Among 11 crystals of space group I-4 that contain tellurium, which one has a minimum direct gap of 1.966 eV (within 0.050 eV)? We compute candidates singly with HSE06 in VASP. The calculations start from structures already relaxed with PBEsol. For each candidate, the mean atomic mass is already known:

\begin{tabular}{lr}
\hline
candidate & mean atomic mass (u) \\
\hline
LiZnPTe4 & 87.7 \\
LiIn2CuTe4 & 101.3 \\
GaInCu2Te4 & 102.8 \\
MgIn2Te4 & 109.2 \\
NaAl2AgTe4 & 86.9 \\
Al2CuAgTe4 & 92.0 \\
LiAl2AgTe4 & 84.9 \\
AlInHgTe4 & 121.8 \\
Cu2HgSnTe4 & 119.6 \\
CaIn2Te4 & 111.4 \\
CaGaInTe4 & 105.0 \\
\hline
\end{tabular}

Earlier results for crystals of space group I-4 that contain tellurium show that those with a higher mean atomic mass mostly have a smaller minimum direct gap. We use this to guide the choice.

We start with CaGaInTe4, which gives 1.448 eV.

Too low, so we turn to a lower mean atomic mass and pick Al2CuAgTe4 (92.0 u). The result is 2.075 eV.

That is too high, so we take a crystal with a higher mean atomic mass: LiIn2CuTe4, with 101.3 u. It gives 1.505 eV.

After three runs, the search stops short of the target of 1.966 eV. Together, the rule and the results place the mean atomic mass between 92.0 u and 101.3 u, but no untried candidate lies in that interval. Al2CuAgTe4 comes closest, at 2.075 eV.